We looked for a crystal with a band gap of 2.61 eV, give or take 0.10 eV, among 11 films that contain nitrogen. Candidates were calculated one by one with PBEsol in GPAW.

Here is the mean nearest-neighbour distance for each candidate, taken from earlier calculations.

\begin{tabular}{lrrr}
\hline
candidate & crystal structure & film & mean nearest-neighbour distance (Å) \\
\hline
Hf2TiN3(10-10) & P-3m1 & 8.1 Å & 2.077 \\
BN(110) & zinc blende & 6.4 Å & 1.506 \\
Hf2NbN3(001) & Immm & 9.5 Å & 2.168 \\
ZnGeN2(010) & Pna2\_1 & 6.4 Å & 1.854 \\
AlN(110) & zinc blende & 20.1 Å & 1.878 \\
WN(10-10) & wurtzite & 10.0 Å & 1.982 \\
YAlN2(11-20) & R-3m & 6.4 Å & 1.969 \\
AlBN2(11-20) & P3m1 & 10.0 Å & 1.599 \\
TaNbN2(100) & Imm2 & 7.3 Å & 2.129 \\
Al2PN(11-20) & R3m & 5.2 Å & 1.974 \\
CsLaCdN2(100) & Cmc2\_1 & 3.7 Å & 2.254 \\
\hline
\end{tabular}

Among films that contain nitrogen, a larger mean nearest-neighbour distance has mostly gone with a smaller band gap in earlier results, and the search uses that as a guide.

1. We start with WN(10-10), which gives 0.00 eV.
2. Too low. We move to a smaller mean nearest-neighbour distance and try AlBN2(11-20) (1.599 Å), which gives 2.63 eV.

This is the crystal the search was after, found after two runs.